**Reaching a target band gap for Be4TeO7 (F-43m) by adjusting the pressure**

In this example we search for a value of the pressure. At that value, the band gap of Be4TeO7 (F-43m) should be 4.14 eV, give or take 0.02 eV. We use PBE0@PBE in GPAW for every run. All structures had been relaxed in advance. That relaxation used PBEsol, a different method. Only the following settings can be chosen for a run: 0, 3, 6 and 12 GPa.

At 0 GPa, the first calculation yields 4.02 eV. A result that is too low at the outermost setting leaves only one direction open. The subsequent run therefore used 3 GPa, for which the value was 4.15 eV. This result is within the tolerance. No more runs are needed. One last step is an interpolation between the runs. By that estimate, exactly 4.14 eV lies at about 2.77 GPa.